For Si3Ge (P3m1), we look for the pressure that gives a density of 3.21 g/cm³ within 0.01 g/cm³. Each run is a calculation with SevenNet-l3i5 in SevenNet 0.13.0. Each run must use one of the following settings: 0, 2, 4 and 8 GPa.

The first run, at 0 GPa, gives 3.07 g/cm³. Because the current value is too low and pressure raises the density, the setting is moved accordingly. The run at 2 GPa gives 3.14 g/cm³. The last two runs suggest, by a linear estimate, a setting of about 4.0 GPa. The closest one available is 4 GPa, and it yields 3.21 g/cm³. Since this is within the tolerance, the search is complete.